Screening crystals that contain cobalt by maximum zone-centre phonon frequency without LO shift

We calculate the maximum zone-centre phonon frequency without LO shift of 10 crystals that contain cobalt one by one with optB88-vdW in SIESTA 5.4.2 until one reaches 258.7 cm⁻¹ within 5.0 cm⁻¹. The table below lists the known mean atomic mass of every candidate.

| candidate | mean atomic mass (u) |
|---|---|
| Ti2Co (antifluorite) | 52 |
| GaCo (CsCl type) | 64 |
| TiCo (CsCl type) | 53 |
| CoCuAgSn (Pmmm) | 87 |
| CoSi2 (fluorite) | 38 |
| AlCo (CsCl type) | 43 |
| V2Co (antifluorite) | 54 |
| CoMoSi (half-Heusler) | 61 |
| FeCoNiPt (Pmmm) | 92 |
| Co2NiSi6 (I4/mmm) | 38 |

Earlier results establish a rule that holds for crystals that contain cobalt: as the mean atomic mass rises, the maximum zone-centre phonon frequency without LO shift mostly falls. This rule steers the search.

We begin with Ti2Co, which gives 267.0 cm⁻¹.

The result is too high. A higher mean atomic mass points to V2Co, with 54 u, and the calculation gives 256.4 cm⁻¹.

The value lies within the tolerance, so this is the crystal in question and no further candidates need checking.